**Screening crystals that contain nickel for a target elastic constant C33**

Which of 11 crystals that contain nickel has an elastic constant C33 of 270.90 GPa, within 6.00 GPa? We calculate the elastic constant C33 with PET-OMat-S in UPET 0.3.1, one candidate at a time.

We start from the mean nearest-neighbour distance of each candidate, which earlier calculations provide. The values are collected below.

```
candidate	mean nearest-neighbour distance (Å)
FeNi3PtRu3 (P-4m2)	2.56
NiPt (P4/mmm)	2.64
FeNiAu2 (P4/mmm)	2.71
TiZn2Ni2Au (P4mm)	2.57
CoNi3 (I4/mmm)	2.48
Co2NiPt (P4mm)	2.47
HfNiRuSi2 (I-4m2)	2.45
Al3NiRhIr (P4mm)	2.56
Mn4Ga5Ni (P4/mmm)	2.60
Ni2HgSn (P-6m2)	2.62
SrTiNi2Bi2 (R3m)	2.62
```

Earlier results for crystals that contain nickel show that those with a larger mean nearest-neighbour distance mostly have a lower elastic constant C33. We use this to guide the choice.

The first candidate is SrTiNi2Bi2, and its elastic constant C33 comes out as 75.96 GPa.

The value is too low, so we choose HfNiRuSi2, which has a smaller mean nearest-neighbour distance of 2.45 Å. The calculation gives 322.41 GPa.

A straight line through the last two results puts the target at a mean nearest-neighbour distance of about 2.49 Å. Of the remaining candidates, CoNi3 (2.48 Å) comes nearest, and it gives 270.82 GPa.

That meets the target of 270.90 GPa within the tolerance, so this is the crystal we wanted.